With PBEsol in VASP 6.6.1, the elastic constant C44 of 14 crystals that contain tin is calculated in turn to find one within 3.00 GPa of 89.18 GPa.

For each candidate, the mean nearest-neighbour distance is known from earlier calculations:

| candidate | mean nearest-neighbour distance (Å) |
|---|---|
| Rb4SnS4 (P-43m) | 2.82 |
| NaLaSn2O6 (P4/mmm) | 2.18 |
| ThSn3 (Cu3Au type) | 3.32 |
| BaSn2 (P-3m1) | 3.11 |
| Ge3SnTe4 (R-3m) | 2.98 |
| SiSnC2 (P6_3mc) | 1.95 |
| SnP (P-3m1) | 2.42 |
| Rb2Sn2O5 (P4/mmm) | 2.22 |
| MgZnSn2O6 (R3) | 2.04 |
| IrSnO4 (I4_1md) | 2.00 |
| Cu2ZnSnSe4 (I-42m) | 2.42 |
| SnP3 (R-3m) | 2.34 |
| CuAuSn2 (P-3m1) | 2.66 |
| Si7Sn (P-4m2) | 2.39 |

For crystals that contain tin, earlier results link a larger mean nearest-neighbour distance to lower values of elastic constant C44 in most cases, which guides the choice of candidate.

The search starts with CuAuSn2: 43.60 GPa. That is too low, so a crystal with a smaller mean nearest-neighbour distance comes next: SiSnC2, with 1.95 Å. It gives 90.46 GPa. The search ends with SiSnC2, at 90.46 GPa, after two runs.